## Finding the biaxial strain in the (0001) plane that gives Al (hcp) a wanted in-plane stress

Here we search for the biaxial strain in the (0001) plane that gives Al (hcp) an in-plane stress of 1.45 GPa, within 0.10 GPa, using PBEsol in the unnamed code. Keep in mind that runs can be done at -1, -0.5, +0.5 and +1 % and nowhere in between.

We start at -0.5 % and get -0.62 GPa. The current value is too low. Since more stretching needs more tensile stress, we choose +0.5 %, and the result is 0.89 GPa. From the last two runs, a linear estimate puts the target at about +0.87 %. At +1 %, the nearest available setting, the result is 1.44 GPa. This meets the target within the tolerance, and the search ends.